This section determines the biaxial strain in the (001) plane at which FeCoNi (Imm2) has a density of 8.262 g/cm³, to within 0.010 g/cm³, using MEAM calculations in LAMMPS. I could run the calculations only at the following settings: 0, +1, +2 and +3 %.

A first run at 0 % resulted in 8.448 g/cm³.

The last result was too high, and because stretching a crystal usually lowers its density, the following run used +2 %. It returned 8.265 g/cm³. With this value inside the tolerance, I ended the search, having made two runs.